Search among crystals that contain germanium for a crystal with a given band gap

This search looked for a crystal among 12 crystals that contain germanium whose band gap was 6.86 eV to within 0.20 eV. Each candidate was calculated separately with mBJ in VASP 6.6.1. These calculations started from structures that had already been relaxed with r2SCAN. Values of mean atomic mass, available in advance for all candidates, are listed here.

| candidate | mean atomic mass (u) |
|---|---|
| ZrHf2Ge2O10 (R3m) | 50.2 |
| MgCdGePbO6 (R3) | 51.3 |
| Hf3GeO8 (P-43m) | 61.3 |
| Hf2GeSnO8 (Cm) | 56.4 |
| Ag2GePbS4 (Ama2) | 78.0 |
| ZrSi5Ge2C4 (R3) | 35.4 |
| ZnCd3Si2Ge2O12 (P1) | 39.8 |
| GeSn3Se4 (Imma) | 93.1 |
| Mg3ZnSi2Ge2N8 (P1) | 28.2 |
| Sc2Ge2O7 (C2/c) | 31.6 |
| ZrGeO4 (I4_1/a) | 38.0 |
| SiGeO4 (P321) | 27.5 |

For crystals that contain germanium, earlier results indicated that band gap mostly fell as mean atomic mass rose, with a higher mean atomic mass giving a smaller band gap. Candidates were chosen accordingly.

1. The first calculation, for Mg3ZnSi2Ge2N8, gave 4.33 eV.
2. The result was below the target, so the next candidate had a lower mean atomic mass. This was SiGeO4 (27.5 u), which gave 6.75 eV.

This crystal was within the tolerance of the target, and the search ended after two runs.